### Finding the biaxial strain in the (11-20) plane that gives Li2Mn3CdO8 (R-3m) the in-plane stress we want

Here is how I looked for the biaxial strain in the (11-20) plane that brings the in-plane stress of Li2Mn3CdO8 (R-3m) to 2.731 GPa, within 0.500 GPa. All runs used PBE in the unnamed code. For the setting itself, the options are limited to -3, -1.5, +1.5 and +3 %.

The first run, at +3 %, gave 5.099 GPa. With the current value too high, and given that more stretching needs more tensile stress, the sensible next step was −1.5 %. It produced −2.750 GPa. Going by a straight line through the last two points, about +1.6 % should hit the target. The nearest setting, +1.5 %, gave 2.632 GPa. With that, the target of 2.731 GPa is met within the tolerance, and the search is done.